The question was which of 9 crystals of space group P6_3mc reaches a minimum optical phonon frequency of 26.5 cm⁻¹ within 1.0 cm⁻¹, and we answered it by calculating one candidate at a time with PET-OMat-S in UPET. The bulk modulus of every candidate is available from earlier calculations and is collected here.

```
candidate,bulk modulus (GPa)
AlGaInN3,152.9
LiMgSb,29.9
AlGaInSb3,42.5
AlGaInAs3,57.2
ZnBeS2,77.9
CdPbSe2,30.1
AlGaInP3,70.2
La4CdS6O,67.2
VInC2,132.1
```

Among crystals of space group P6_3mc, a higher bulk modulus has mostly gone with a higher minimum optical phonon frequency in earlier results, and this guides which candidate to try. The search began with CdPbSe2, with a result of 11.1 cm⁻¹. Too low, so a higher bulk modulus was needed next. La4CdS6O, with a bulk modulus of 67.2 GPa, yields 32.2 cm⁻¹. Joining the last two results by a straight line suggests a bulk modulus of roughly 57.2 GPa. The closest remaining candidate is AlGaInAs3, at 57.2 GPa, which yields 30.8 cm⁻¹. The result exceeds the target, so the next choice was AlGaInSb3, with its lower bulk modulus of 42.5 GPa. It gives 23.8 cm⁻¹. Taken together, the results so far and the rule guiding the search place the wanted crystal at a bulk modulus between 42.5 GPa and 57.2 GPa, but none of the remaining untried candidates falls in that range. The closest result was that of AlGaInSb3, at 23.8 cm⁻¹, so the search ends here after four runs without a match.